### Which of the crystals of space group C2/m that contain nitrogen has the wanted minimum direct gap

Among 11 crystals of space group C2/m that contain nitrogen, one is sought whose minimum direct gap lies within 0.09 eV of 2.22 eV. Candidates are calculated one after the other, using LDA in CP2K. Each candidate is listed below with its mean atomic mass, which is already known.

| candidate | mean atomic mass (u) |
|---|---|
| Bi4BrNO4 | 99.4 |
| Sc3In2N5 | 43.5 |
| Y2Sc2InN5 | 45.3 |
| SnH4N2F2 | 21.0 |
| Sc2AlN3 | 26.5 |
| ScAl2Ga2N5 | 30.8 |
| FeTe2C2N2 | 51.9 |
| Mg3SiGe2N6 | 27.5 |
| Y2Sc3InN6 | 42.6 |
| Y5InN6 | 53.6 |
| GaAlN2 | 31.2 |

Within crystals of space group C2/m that contain nitrogen, the minimum direct gap is mostly smaller where the mean atomic mass is higher. Earlier results show this trend. It guides which candidate comes next.

1. The search starts with Y5InN6. The result is 1.22 eV.
2. Below the target. The search turns to GaAlN2, whose mean atomic mass is 31.2 u, a lower value. Its result is 2.25 eV.

The search ends with this crystal, after two runs. Its result is within the tolerance.